We look for the biaxial strain in the (001) plane that brings the mean nearest-neighbour distance of SiC (rock salt) to 2.0227 Å, with a tolerance of 0.0020 Å. Each run uses PBEsol in GPAW 26.7.0. Only the settings 0, +1, +2 and +3 % are available for runs.

You start at +3 % and obtain 1.9760 Å. The first value is too low, and the setting behind it already lies at the edge of the range. The remaining candidates all lie on one side, and +2 % comes next. It yields 1.9921 Å. A linear estimate from the last two runs points to about +0.1 %. You take the closest setting, 0 %, and get 2.0222 Å. The run at 0 % gives 2.0222 Å, close enough to 2.0227 Å. You stop here after three runs.